Aim: find the share of Cl replaced by I at which BiSCl (Pnma) has a density of 6.497 g/cm³, within 0.040 g/cm³, using SevenNet-0+D3(BJ) in SevenNet 0.13.0. The only available settings are 0, 25, 50, 75 and 100 %.

The first run, at 25 %, gives 6.275 g/cm³. That is too low, and one run does not show which way to go, so a second run follows at 0 %: 6.071 g/cm³. From the last two runs, a straight line points to about 52 %. Running at the nearest setting, 50 %, gives 6.512 g/cm³. With this result inside the tolerance, the search is complete.

All runs described above, in the order they were made:

```
share replaced (%)	density (g/cm³)
25	6.275
0	6.071
50	6.512
```